The aim was to find, among 12 sheets that contain mercury, a crystal whose ionisation energy equals 7.7 eV to within 0.1 eV. Each candidate was calculated in turn using PBE in VASP 6.6.1. Values of band gap for each candidate, taken from earlier calculations, are listed below.

```
candidate   band gap (eV)
Hg2WO4               2.52
CdHgCl4              2.67
CdHgI4               1.38
Hg2SnBr6             1.58
Au2HgSiS4            0.96
CaHgH4O4             1.84
MgCdHg2Br8           2.11
ZnHgI4               1.98
Hg2Br3Cl             2.96
MgHgCl4              2.59
ZnHgBr4              2.09
MgHgBr4              2.06
```

The selection relied on a trend seen in earlier results for sheets that contain mercury, in which a larger band gap usually accompanies a higher ionisation energy.

We began with Au2HgSiS4, for which the ionisation energy was calculated to be 5.5 eV. To raise the value, a candidate with a larger band gap was selected. Hg2WO4, with 2.52 eV, gave 6.3 eV. The result lies below the target. The next candidate, CdHgCl4, has a larger band gap (2.67 eV) and gave 7.7 eV. This crystal thus satisfies the target of 7.7 eV and concludes the search.